# Finding the biaxial strain in the (10-10) plane at which Ge (P6_3/mmc) reaches a target density

This section asks which biaxial strain in the (10-10) plane gives Ge (P6_3/mmc) a density of 5.070 g/cm³, within 0.010 g/cm³, and answers it with optB86b-vdW calculations in VASP 6.6.1. Calculations can be done at -2.4, -1.6, -0.8 and 0 % and at no other setting.

At 0 %, the first run gives 5.045 g/cm³.
It is known that stretching a crystal usually lowers its density. With the current value too low, the search continues at −0.8 %, which yields 5.107 g/cm³.
Both −0.8 % and 0 % miss 5.070 g/cm³, although the target lies between their results and no setting exists between them. The best available choice is 0 %, which gives 5.045 g/cm³. A linear estimate puts the crossing near −0.32 %.